The task is to find, among 11 point defects in crystals that contain scandium, a crystal whose maximum gap near the Fermi level is 0.85 eV, with a tolerance of 0.04 eV. Each candidate is calculated in turn using rev-vdW-DF2 in VASP.

Earlier calculations give the change in volume per atom for every candidate, as set out in the following table.

| candidate | crystal structure | defect | change in volume (%) |
|---|---|---|---|
| Sc4GeTe7 | P-3m1 | Sb-doped, cell of 36 atoms | -0.7 |
| Sc2GeSb2Se7 | P-3m1 | 14.3% I | 3.8 |
| ScGe2SbTe5 | P3m1 | Pb-doped, cell of 36 atoms | 0.6 |
| ScGeBiTe4 | R3m | Sb-doped, cell of 28 atoms | 1.6 |
| ScGe2SbSe5 | P3m1 | 5% Cl | 0.5 |
| Sc2Ge2Te5 | P-3m1 | Ca-doped, cell of 36 atoms | 0.9 |
| ScGeSbTe4 | R3m | Li-doped, cell of 28 atoms | -1.3 |
| ScHO2 | Cmc2_1 | 25% N | 6.0 |
| ScAlSe3 | P3m1 | Cd-doped, cell of 35 atoms | 1.4 |
| ScSnSbTe4 | R3m | I-doped, cell of 28 atoms | 0.8 |
| Sc2Ge2S5 | P-3m1 | Br-doped, cell of 36 atoms | 2.4 |

The choice is guided by earlier results for point defects in crystals that contain scandium, in which those with a larger change in volume per atom mostly have a larger maximum gap near the Fermi level as well.

Starting with I-doped ScSnSbTe4, we obtain a maximum gap near the Fermi level of 0.36 eV. As the result lies below the target, the next choice is Sb-doped ScGeBiTe4, with a larger change in volume per atom of 1.6 %. It gives 0.63 eV. From the last two results, a straight line suggests a change in volume per atom of about 2.3 %. The remaining candidate closest to this is Br-doped Sc2Ge2S5 (2.4 %), giving 0.84 eV. The result fits the target, so this is the crystal in question. In all, three runs were made.